Task: find the strain along [0001] under uniaxial stress at which the maximum zone-centre phonon frequency without LO shift of CaZn2P2 (P-3m1) reaches 298 cm⁻¹, within 1 cm⁻¹. Calculations use PBEsol in VASP 6.6.1. Results can be obtained only for -3, -2, -1 and 0 %.

The first run is at -2 %. It gives 305 cm⁻¹. That is too high. One run does not show which way to go, so a second run is made at -1 %. It gives 302 cm⁻¹.

A straight line through the last two runs reaches the target at about +0.3 %. The nearest available setting is 0 %. It gives 298 cm⁻¹. The target was 298 cm⁻¹. This result is within the tolerance, so the search stops.